Calculations with SevenNet-l3i5 in SevenNet are used, one candidate at a time, to find which of 9 crystals of space group Imm2 that contain tin reaches a bulk modulus of 101.41 GPa, allowing 6.00 GPa.

The table below lists the mean nearest-neighbour distance for each candidate, taken from earlier calculations.

| candidate | mean nearest-neighbour distance (Å) |
|---|---|
| Ag7AuSn | 2.899 |
| Ge7Sn3 | 2.547 |
| SiGeSnPbO8 | 1.881 |
| HfWGeSnO8 | 1.996 |
| Si4GeSn | 2.440 |
| MoSnTe2S2 | 2.562 |
| TiSiGeSnO8 | 1.870 |
| Si2Ge3Sn | 2.461 |
| HfGa2Cu2SnO8 | 2.026 |

Within crystals of space group Imm2 that contain tin, previous results suggest that a larger mean nearest-neighbour distance usually comes with a lower bulk modulus, so the mean nearest-neighbour distance serves as a guide.

Starting with MoSnTe2S2, the calculation gives 16.18 GPa. The value is too low, which points to a smaller mean nearest-neighbour distance. The next choice, HfGa2Cu2SnO8 at 2.026 Å, yields 153.10 GPa. As the result is too high, the search moves to a larger mean nearest-neighbour distance and takes Si4GeSn (2.440 Å), which comes out at 65.58 GPa. After three runs, the closest result remains that of Si4GeSn, at 65.58 GPa. The search rule and the values obtained so far indicate that the wanted crystal has a mean nearest-neighbour distance between 2.026 Å and 2.440 Å, and as no untried candidate lies in that range, the search ends without a match.